Among 11 crystals of three elements, we search for one with a Debye temperature of 582.3 K within 20.0 K. Candidates are computed one by one using PET-OMAD-S in UPET 0.3.1. The table below lists the mean nearest-neighbour distance of each candidate, known from earlier calculations.

\begin{tabular}{lr}
\hline
candidate & mean nearest-neighbour distance (Å) \\
\hline
AlMoN2 (R-3m) & 2.0395 \\
MgHg2S3 (Pmn2\_1) & 2.4873 \\
Ta2Al3C4 (P6\_3/mmc) & 2.0509 \\
CsK3H4 (Pm-3m) & 2.9143 \\
Zn3CdSe4 (P3m1) & 2.4618 \\
YScN2 (I4\_1/amd) & 2.2693 \\
ZnBe2Cu3 (P-3m1) & 2.3313 \\
SrCa3S4 (Pm-3m) & 2.8644 \\
K2PtCl4 (P4/mmm) & 2.5572 \\
La3InN (Pm-3m) & 2.7590 \\
SnPb6S7 (R-3) & 2.9120 \\
\hline
\end{tabular}

Within crystals of three elements, previous results link a larger mean nearest-neighbour distance mostly to a lower Debye temperature. The next candidate is chosen with this in mind.

The first candidate, La3InN, gives a Debye temperature of 237.4 K.

Next is YScN2, whose mean nearest-neighbour distance of 2.2693 Å is smaller. Its result is 701.6 K.

Following a straight line through the last two results points to a mean nearest-neighbour distance of roughly 2.3952 Å. The nearest candidate, ZnBe2Cu3 with 2.3313 Å, gives 416.2 K.

The search concluded without a match. Based on the results obtained and the rule guiding the selection, the desired crystal should have a mean nearest-neighbour distance between 2.2693 Å and 2.3313 Å, yet none of the remaining untried candidates falls within this range. The closest computed value, 701.6 K, was found for YScN2.